Target: a strain normal to the plane of −1.34 % for WMoS4 (P-6m2), within 0.10 %, set by biaxial strain in the (0001) plane. Runs use PET-OMat-S+D3(BJ) in UPET 0.3.1. The choice of setting is restricted to -3, -1.5, +1.5 and +3 %.

At +1.5 %, the first result is −0.62 %. Because a crystal that is stretched in a plane usually gets thinner across it, a value that is too high calls for a move to +3 %. That setting gives −1.29 %. This meets the target within the tolerance, and no further runs are needed.